# Looking through crystals of space group Cmmm for a given mean nearest-neighbour distance

The task is to find, among 10 crystals of space group Cmmm, one with a mean nearest-neighbour distance of 2.7322 Å (within 0.0300 Å). Candidates are calculated one by one using PBE in CP2K.

The mean atomic mass of every candidate is already known and listed below.

| candidate | mean atomic mass (u) |
|---|---|
| NbW | 138 |
| CaAl8CdCo2 | 41 |
| ReW | 185 |
| NbRu | 97 |
| Mg5ZnO6 | 24 |
| ZrSnS4 | 56 |
| HfNb3O8 | 49 |
| SiGe2SnO8 | 35 |
| BaCaZr2O6 | 46 |
| WMo3 | 118 |

We can use a trend seen before in crystals of space group Cmmm: a higher mean atomic mass mostly comes with a larger mean nearest-neighbour distance. It points to the next candidate. The search opens with ZrSnS4, whose mean nearest-neighbour distance is 2.5412 Å. That is below the target. A crystal with a higher mean atomic mass should help, so NbRu (97 u) is next, giving 2.6749 Å. The linear estimate is a mean atomic mass of about 115 u. WMo3, whose mean atomic mass is 118 u, comes nearest and gives 2.7377 Å. This crystal meets the target, and we stop.